Using PBE in CP2K, I calculated the band gap for one candidate at a time, to find which of 13 crystals of space group R3 reaches 1.20 eV within 0.10 eV. All structures had first been relaxed with PBEsol, and the calculations were made on those.

Below is the mean atomic mass of every candidate, which did not need to be calculated:

| candidate | mean atomic mass (u) |
|---|---|
| AlGa3O6 | 33 |
| Co4Si3Ge | 49 |
| Co3MoGe4 | 70 |
| Y2Al3GaIn2O12 | 38 |
| NaLiZrMoO6 | 31 |
| LaFeSb2O6 | 53 |
| GaInO3 | 47 |
| Li2NbVO6 | 25 |
| Li2Ta2Te3O3 | 81 |
| Al2FeBiO6 | 41 |
| MgZn5O6 | 37 |
| Si7Sn | 39 |
| TiMnCr2O6 | 30 |

Earlier results for crystals of space group R3 show that those with a higher mean atomic mass mostly have a smaller band gap. I used this to guide the choice of candidates. Starting with GaInO3, I obtained a band gap of 1.65 eV. As the value was too high, I moved to LaFeSb2O6, whose mean atomic mass of 53 u is higher. It gave 1.19 eV. This is the crystal sought. The search took two runs in total.